The electronic permittivity across crystals that contain oxygen: finding a match

Here the question is which crystal among 10 crystals that contain oxygen reaches an electronic permittivity of 5.476, within 0.100. We calculate the electronic permittivity candidate by candidate with PBEsol in the unnamed code. The table below lists the band gap of every candidate, taken from earlier calculations.

<table>
<tr><th>candidate</th><th>band gap (eV)</th></tr>
<tr><td>La2C2SO (Cm)</td><td>2.0</td></tr>
<tr><td>ZrTi2Pb3O9 (Pmm2)</td><td>2.1</td></tr>
<tr><td>MgGeO3 (R-3)</td><td>3.9</td></tr>
<tr><td>Rb2KTa3O9 (P3m1)</td><td>2.2</td></tr>
<tr><td>AlInO3 (R32)</td><td>2.5</td></tr>
<tr><td>CsTaO3 (cubic perovskite)</td><td>1.8</td></tr>
<tr><td>Ba2Al3GaO8 (P3)</td><td>3.7</td></tr>
<tr><td>BaWO4 (I4_1/a)</td><td>4.7</td></tr>
<tr><td>Mg2Zr3TiO10 (Cm)</td><td>3.4</td></tr>
<tr><td>Ba3TaNbO8 (R3m)</td><td>4.5</td></tr>
</table>

Since earlier results for crystals that contain oxygen show that those with a larger band gap mostly have a lower electronic permittivity, we let the band gap guide our choice.

We begin the search with Ba2Al3GaO8, obtaining an electronic permittivity of 3.160.

That falls short of the target, so we move to CsTaO3, which has a smaller band gap of 1.8 eV. The calculation gives 6.349.

A straight line through the last two results puts the target at a band gap of about 2.3 eV. Of the candidates left, Rb2KTa3O9 is closest, at 2.2 eV. It gives 5.514.

With this result the search is over, because this crystal is the one being sought.